At what pressure does the mean nearest-neighbour distance of AlP (zinc blende) come to 2.347 Å within 0.002 Å? I determined this with r2SCAN+D3(BJ) calculations in GPAW. The available runs cover 0, 1.5, 3 and 6 GPa and nothing in between.

At 0 GPa the result is 2.364 Å. At this point the value was too high, and it is known that pressure usually brings the atoms closer together. Following that, I tried 3 GPa, which gave 2.340 Å.

A linear estimate gives about 2.1 GPa. The nearest available setting is 1.5 GPa, and there the value is 2.351 Å. No available setting hits the target of 2.347 Å within the tolerance. It lies between the results of 1.5 GPa and 3 GPa, which are next to each other. Of these two, 1.5 GPa comes closest, giving 2.351 Å. By a straight line between them, the target would be reached at about 2.0 GPa.